At which pressure does the band gap of SiO2 (Cc) come to 7.778 eV, within 0.020 eV? HSE06@PBE calculations in GPAW were used to find out. All calculations used structures previously relaxed at the PBEsol level. The available runs covered 0, 2, 4 and 6 GPa, and nothing in between or beyond.

A first calculation at 0 GPa returned 7.423 eV. The search started from an end setting, where the value was found to be too low. This left settings on one side only. 4 GPa followed and yielded 7.788 eV. That value lay within the tolerance, and the search was closed.